Finding the biaxial strain in the (100) plane that gives V2FeRu (P4/mmm) a chosen maximum atomic spin moment

The aim is to find the biaxial strain in the (100) plane at which the maximum atomic spin moment of V2FeRu (P4/mmm) reaches 1.205 μB, within 0.006 μB. Calculations with PBEsol in VASP answer this. Runs could be carried out at -1.6, -0.8, 0, +0.8 and +1.6 % and at no other setting.

Starting at 0 %, the calculation returns 1.274 μB.

The value exceeds the target. A second setting, -0.8 %, is tried to see how the result responds. It gives 1.239 μB.

A linear estimate from the last two results points to about -1.58 %. The run at -1.6 %, the closest available setting, gives 1.204 μB.

This result lies within the tolerance, so the search ends here.